# Finding the share of W replaced by Mo that gives WO3 (ReO3 type) its target lattice parameter a

For WO3 (ReO3 type), we are looking for the share of W replaced by Mo that gives a lattice parameter a of 5.3779 Å within 0.0010 Å. Each run is a PBEsol calculation in VASP 6.6.1. Only 0, 33.3, 66.7 and 100 % are open to us as settings for the runs.

Starting from 66.7 %, we get 5.3694 Å. Too low so far. To see which way the value moves, we ran a second point at 33.3 % and got 5.3779 Å. That is within the tolerance, so the search ends here after two runs.